Target: a maximum zone-centre phonon frequency without LO shift of 419.7 cm⁻¹ for TiAlCo2 (P4/mmm), within 1.0 cm⁻¹. To get there, the strain along [001] under uniaxial stress is changed and each run is calculated in CP2K 2026.2 with LDA. We can set up runs at -2.4, -1.6, -0.8 and 0 % and at no other setting.

Beginning with 0 %, the value comes out at 411.3 cm⁻¹. First run used the outermost setting, and the value was too low. That leaves settings on one side only. Next: −0.8 %, which gives 419.9 cm⁻¹. This meets the target of 419.7 cm⁻¹. Search ends. Interpolation between the runs puts exactly 419.7 cm⁻¹ at about −0.781 %.